## Which of the crystals of three elements has the effective hole mass we want

The task is to find, among 10 crystals of three elements, a crystal with an effective hole mass of 0.48 mₑ, to within 0.05 mₑ, calculating one candidate at a time with PBEsol in VASP.

Here is the minimum direct gap for each candidate, taken from earlier calculations:

\begin{tabular}{lr}
\hline
candidate & minimum direct gap (eV) \\
\hline
TiSiO4 (I4\_1md) & 1.530 \\
Zn3CdTe4 (P3m1) & 0.887 \\
AlIn3N4 (Cm) & 0.363 \\
Zr3HfS8 (Pm) & 1.007 \\
Al5As2P3 (Cm) & 1.714 \\
Zr3HfO8 (Cm) & 4.663 \\
CdPb3Se4 (R-3m) & 0.325 \\
Os4Si3Ge (R3) & 0.523 \\
InB2N3 (P3m1) & 0.475 \\
CaGeS2 (R-3m) & 1.505 \\
\hline
\end{tabular}

So, going by earlier results for crystals of three elements, a larger minimum direct gap mostly means a larger effective hole mass, and that is how the candidate is chosen. The first candidate is Zr3HfO8, with an effective hole mass of 3.55 mₑ. The value lies above the target. A crystal with a smaller minimum direct gap should help, so Zr3HfS8 (1.007 eV) is next, giving 0.51 mₑ. With that result, close to 0.48 mₑ, this crystal is the one the search was looking for.